This search finds the biaxial strain in the (111) plane that gives CuPd (CsCl type) a maximum zone-centre phonon frequency without LO shift of 233 cm⁻¹, within 1 cm⁻¹. Each run is a PET-OMAD-S calculation in UPET. No setting other than -1.5, -1, -0.5 and 0 % can be run.

The first run, at 0 %, gives 220 cm⁻¹. An extreme setting was tried first and returned a value below the target. The search continues on the one side left, with −0.5 %, which gives 227 cm⁻¹. By a linear estimate the target lies at about −0.93 %. The run at −1 %, the nearest setting, gives 233 cm⁻¹. That result meets the target of 233 cm⁻¹ within the tolerance. The search stops after three runs.